Which of 12 sheets that contain niobium has a work function of 5.81 eV, within 0.03 eV? We compute the work function one candidate at a time with PBE+D3(BJ) in the unnamed code.

From earlier calculations, the candidates have the following mean nearest-neighbour distances:

```
candidate            form  mean nearest-neighbour distance (Å)
NbMoS4           2 layers                                 2.42
ZrHf2Nb2S10  single layer                                 2.51
NbSnS4       single layer                                 2.50
NbWTe4           2 layers                                 2.73
NbO2             3 layers                                 2.08
NbWMo2S8     single layer                                 2.41
NbMoSe4          2 layers                                 2.55
NbVSnS6          2 layers                                 2.43
NbSeS        single layer                                 2.51
NbSbS4           3 layers                                 2.48
NbSnSe2S2        2 layers                                 2.53
NbWS4            4 layers                                 2.42
```

Earlier results for sheets that contain niobium show that those with a larger mean nearest-neighbour distance mostly have a smaller work function, which guides the choice. We start with NbO2, which gives 7.05 eV. Above the target, hence NbVSnS6 next, whose mean nearest-neighbour distance of 2.43 Å is larger. Result: 5.83 eV. The result is within tolerance, so this is the crystal sought, and the search ends after two runs.